The band gap of CsSrBr3 (P1) is to reach 5.39 eV within 0.02 eV. The pressure needed is found by calculations with HSE06@PBE in GPAW. The structures used had been relaxed with PBE. Only the settings 0, 1, 2 and 4 GPa are available for runs.

Starting at 0 GPa, the result is 5.27 eV.
With the value from the extreme setting too low, the search moves inward to 1 GPa, which gives 5.39 eV.
That matches 5.39 eV within tolerance, and the search stops here, after two runs.